BiSBr (Pnma): biaxial strain in the (100) plane required for a target volume per atom

Calculations with PBE+D3(BJ) in VASP 6.6.1 serve to find the biaxial strain in the (100) plane at which the volume per atom of BiSBr (Pnma) equals 26.80 Å³ within 0.07 Å³. Runs could be performed at -4.5, -3, -1.5 and 0 % and at no other settings.

At -3 %, the first run yields 25.85 Å³. Since stretching a crystal usually gives it more volume and the present value is too low, -1.5 % is the natural next setting. It yields 26.33 Å³. A linear estimate from the last two runs puts the target near 0.0 %. The closest setting available is 0 %, which gives 26.80 Å³. This is close enough to the target, and three runs suffice.